The question is at which pressure the mean nearest-neighbour distance of Al (fcc) reaches 2.800 Å, within 0.004 Å. I answer it with rSCAN calculations in GPAW. Only the following settings can be run: 0, 3, 6 and 9 GPa.

My first setting was 0 GPa, which gives 2.829 Å.

The value so far is too high. Since pressure usually brings the atoms closer together, I moved to 6 GPa, which gave 2.774 Å.

A straight line through the last two runs reaches the target at about 3.2 GPa. The nearest available setting is 3 GPa, which gives 2.799 Å.

The result is within tolerance of the target, so no further runs are needed. Total: three runs.